Searching among crystals of space group Cmcm for a chosen formation energy

Among 9 crystals of space group Cmcm, the aim is to find one with a formation energy of -1.82 eV/atom, within 0.04 eV/atom. The formation energy is calculated with HSE06 in VASP, one candidate at a time. The volume per atom of every candidate is known from earlier calculations. The following table collects these values.

```
candidate  volume per atom (Å³)
CsSnI3                     46.3
CsCaI3                     45.6
MgSiO3                      8.1
CsBaI3                     53.9
CsPbI3                     47.7
BaNiO2                     15.7
SrNiO2                     14.0
MgGeO3                      9.1
MgSnO3                     10.8
```

The choice among candidates rests on a trend seen earlier for crystals of space group Cmcm. There, a higher formation energy mostly accompanies a larger volume per atom. For the first candidate, BaNiO2, the formation energy is -2.08 eV/atom. Too low a value calls for a larger volume per atom. The candidate CsCaI3, with 45.6 Å³, is calculated next and gives -1.84 eV/atom. The target is met by CsCaI3, with -1.84 eV/atom. Altogether two runs were needed.